For HfSeS (P3m1), runs with LDA in Quantum ESPRESSO search for the number of layers that brings the minimum direct gap to 1.499 eV, within 0.004 eV. Relaxation of the structures had been done with PBE+D3(BJ) ahead of these runs. At settings other than 1, 2, 3 and 4 layers, no runs can be done.

First run: 3 layers, giving 1.477 eV. That is too low, and one run does not show which way to go, so a second run follows at 2 layers. It gives 1.498 eV. The target of 1.499 eV is met within the tolerance, and the search is complete after two runs.